A search over the pressure for a target lattice parameter a of Rh (hcp)

For Rh (hcp), I determine with rSCAN calculations in GPAW the pressure at which the lattice parameter a comes to 2.697 Å within 0.001 Å. Only the settings 0, 1.5, 3, 4.5 and 6 GPa could be computed, so the answer has to be chosen from among them.

A first calculation at 6 GPa results in 2.693 Å.

At this point my result was too low. It is known that pressure usually shortens the lattice parameters, so the next setting I chose was 4.5 GPa, and it yielded 2.697 Å.

The result agrees with 2.697 Å within the tolerance, which concluded the search. In total I made two runs.